### Maximum zone-centre phonon frequency without LO shift of crystals that contain nitrogen: search for a target value

The task is to find which of 12 crystals that contain nitrogen has a maximum zone-centre phonon frequency without LO shift of 1349 cm⁻¹, within 30 cm⁻¹. The maximum zone-centre phonon frequency without LO shift is calculated for one candidate at a time with PET-OMat-S+D3(BJ) in UPET.

Values of mean nearest-neighbour distance for each candidate, from earlier calculations, are listed below.

```
candidate  structure  mean nearest-neighbour distance (Å)
Ti2BrN2Cl       Pmm2                               2.1757
YScAlN3         P3m1                               2.2086
AlInAsN3        P2_1                               1.9125
GaBAsN          Amm2                               1.6806
BiPN2Cl4          Cm                               1.9823
YScInN3         P3m1                               2.3129
AlB5PN5           Cm                               1.5210
AlGa4N5           Cm                               1.9273
LiYNCl           R3m                               2.3698
InBAsN          Amm2                               1.7304
Zn2GeSnN4         Pc                               1.9389
YSc2Al3N6         Cm                               2.0825
```

In earlier results for crystals that contain nitrogen, mean nearest-neighbour distance and maximum zone-centre phonon frequency without LO shift mostly change in opposite directions. Candidates are chosen accordingly.

For AlGa4N5, the first candidate, the calculated maximum zone-centre phonon frequency without LO shift is 719 cm⁻¹. Below target. Next is AlB5PN5, with a smaller mean nearest-neighbour distance (1.5210 Å). Result: 1411 cm⁻¹. Too high. Moving to a larger mean nearest-neighbour distance, the next run is GaBAsN (mean nearest-neighbour distance 1.6806 Å), with a result of 1347 cm⁻¹. This crystal is the one sought, and the search ends.